The aim here is to find the pressure at which the net spin moment per atom of MnCrSe2 (P-3m1) reaches 1.742 μB, within 0.009 μB. Calculations with LDA in Elk 10.4.9 provide the answer. Before these calculations, the crystal structures had been relaxed with a different method, PBE. Because runs can only be performed at 0, 2.5, 5 and 10 GPa, the question comes down to choosing among these settings.

To begin with, a run at 0 GPa gives 1.843 μB. The search began at the edge of the range, where the result turned out too high. That narrowed the options to settings on one side only, and the following run, with 2.5 GPa, gives 1.789 μB. A linear estimate from the last two runs points to roughly 4.7 GPa, so the next run uses the nearest available setting, 5 GPa, and yields 1.746 μB. That is within the tolerance, so the search ends there, after three runs.

Gathered in one place, the runs look like this, listed from first to last.

| pressure (GPa) | net moment per atom (μB) |
|---|---|
| 0 | 1.843 |
| 2.5 | 1.789 |
| 5 | 1.746 |